# Finding the share of Ge replaced by Si that gives Ge3Sn (P3m1) the right formation energy

The question is which share of Ge replaced by Si gives Ge3Sn (P3m1) a formation energy of 0.077 eV/atom, within a tolerance of 0.004 eV/atom. Each step is a calculation with r2SCAN, carried out in GPAW. Runs are available at 0, 16.7, 66.7, 83.3 and 100 % and at no other settings.

To begin with, a run at 100 % gives 0.143 eV/atom. The search began at the edge of the range, where the result turned out too high. That narrowed the options to settings on one side only, and the following run, with 83.3 %, gives 0.140 eV/atom.

That moved in the right direction without quite getting there, and a run further on at 66.7 % gives 0.132 eV/atom. The direction was right and the distance too short. Going on to 16.7 % gives 0.074 eV/atom. This is within the tolerance of the target value, so no further runs are needed.